Target: a Fermi velocity of 7.708 ×10⁵ m/s, within 0.200 ×10⁵ m/s, among 10 crystals with the fluorite structure. Calculations run one candidate at a time, with PBEsol in Quantum ESPRESSO. Mean nearest-neighbour distance of each candidate, from earlier calculations:

\begin{tabular}{lr}
\hline
candidate & mean nearest-neighbour distance (Å) \\
\hline
CoMo2 & 2.452 \\
CoCu2 & 2.345 \\
PdSi2 & 2.492 \\
PtGe2 & 2.594 \\
IrSn2 & 2.746 \\
FeSi2 & 2.311 \\
RuGe2 & 2.537 \\
ZrH2 & 2.063 \\
ZnGa2 & 2.586 \\
MoSi2 & 2.510 \\
\hline
\end{tabular}

Among crystals with the fluorite structure, a larger mean nearest-neighbour distance has mostly gone with a higher Fermi velocity in earlier results, so that guides which candidate to try.

First candidate: CoCu2, with a Fermi velocity of 1.591 ×10⁵ m/s. That is below the target, so the next candidate should have a larger mean nearest-neighbour distance: IrSn2, whose mean nearest-neighbour distance is 2.746 Å. It gives 7.653 ×10⁵ m/s. That matches the target of 7.708 ×10⁵ m/s within the tolerance. Search done after two runs.